Using PBE in VASP 6.6.1, we look for the biaxial strain in the (001) plane at which K2Li3GaO4 (P2_1/c) reaches an in-plane stress of -1.77 GPa, allowing 0.20 GPa either way. Runs can only be done at the following settings: -1.6, -0.8, +0.8 and +1.6 %.

At -0.8 %, the first calculation gives -0.87 GPa. We know that more stretching needs more tensile stress. With the current value too high, that points toward -1.6 %, which comes out at -1.85 GPa. This falls inside the tolerance, so the search is finished. For reference, interpolation between the runs gives about -1.535 % for exactly -1.77 GPa.